Calculations with VASP 6.6.1 at the BLYP level were carried out candidate by candidate to find which of 14 crystals of space group Pm-3m has a density of 5.76 g/cm³ within 0.40 g/cm³.

The previously known mean atomic masses of the candidates are collected in the following table.

| candidate | mean atomic mass (u) |
|---|---|
| Sc | 45 |
| Na | 23 |
| Sr3SnO | 80 |
| Ca3AsP | 45 |
| Rb | 85 |
| Al | 27 |
| Rh | 103 |
| Ti3AlC | 37 |
| Fe | 56 |
| Hf | 178 |
| CaH4 | 9 |
| Ir | 192 |
| Te | 128 |
| Zr | 91 |

In earlier results for crystals of space group Pm-3m, crystals with a higher mean atomic mass mostly had a higher density as well, which guides the selection here. The search starts with Al, which yields a density of 2.07 g/cm³. Since the result falls short of the target, we moved to a higher mean atomic mass and calculated Sr3SnO (80 u), obtaining 4.58 g/cm³. On a linear estimate, the target should be met at a mean atomic mass near 105 u. Rh, with a mean atomic mass of 103 u, is the nearest of the remaining crystals and gives 9.88 g/cm³. On a linear estimate from the two most recent results, the target corresponds to a mean atomic mass near 85 u. The closest remaining candidate is Rb, at 85 u. Its result is 1.28 g/cm³. A linear estimate from the last two results places the target near a mean atomic mass of 94 u. The closest remaining candidate is Zr, with 91 u. It gives 5.82 g/cm³. The search therefore ends with this crystal, which is the one that was sought.